### A crystal of required band gap, sought among crystals of two elements

Among 12 crystals of two elements, one is sought whose band gap lies within 0.10 eV of 2.68 eV. The band gap is obtained candidate by candidate from PBEsol+D3 calculations in GPAW 26.7.0. The geometries were taken from an earlier relaxation with PBEsol. The mean atomic mass of each candidate is already known and is listed below.

\begin{tabular}{lr}
\hline
candidate & mean atomic mass (u) \\
\hline
Cu3Au (Cu3Au type) & 96.9 \\
TlBi (CsCl type) & 206.7 \\
Ga2O3 (R-3c) & 37.5 \\
MgSe (wurtzite) & 51.6 \\
Se2C (Ima2) & 56.7 \\
GaN (zinc blende) & 41.9 \\
GeO2 (P3\_121) & 34.9 \\
Li3Cd (Fm-3m) & 33.3 \\
SnO2 (I4\_1/amd) & 50.2 \\
SiO2 (P4\_12\_12) & 20.0 \\
InSb (wurtzite) & 118.3 \\
BeTe (zinc blende) & 68.3 \\
\hline
\end{tabular}

Within crystals of two elements, earlier work shows that a smaller band gap is mostly found together with a higher mean atomic mass, and candidates are chosen accordingly.

The first calculation, for InSb, yields 0.00 eV. The result falls short of the target. The next candidate is therefore Ga2O3, whose mean atomic mass is lower at 37.5 u, and it yields 2.71 eV. The result falls within the tolerance of the target, so this is the crystal being sought.